**Setting the biaxial strain in the (0001) plane so that Al2O3 (R-3c) has the required density**

Problem: at which biaxial strain in the (0001) plane does the density of Al2O3 (R-3c) reach 4.02 g/cm³, to within 0.01 g/cm³? This is answered by calculations with PET-OMAD-S+D3(BJ) in UPET. The available settings are -2.25, -1.5, -0.75 and 0 %. Runs cannot be performed anywhere else.

The first run, at -1.5 %, gives 4.10 g/cm³. The current result is too high. Given that stretching a crystal usually lowers its density, 0 % is the sensible next choice, and it yields 4.01 g/cm³. That lies within the tolerance, and the search is complete after two runs.